The aim is a strain normal to the plane of −0.261 % for BaSrO4 (Cmmm), within 0.050 %, by changing the biaxial strain in the (100) plane. Each setting was calculated with PBEsol+D3, using SIESTA 5.4.2. Keep in mind that we can only run the calculations at -1, -0.5, +0.5 and +1 %, so the answer has to be one of those settings.

Starting at +1 %, the value is −0.458 %. The current result is too low, and a crystal that is stretched in a plane usually gets thinner across it. Putting those two together, the next setting to try was +0.5 %. It gave −0.233 %. This is close enough to the target of −0.261 %, and the search ends after two runs.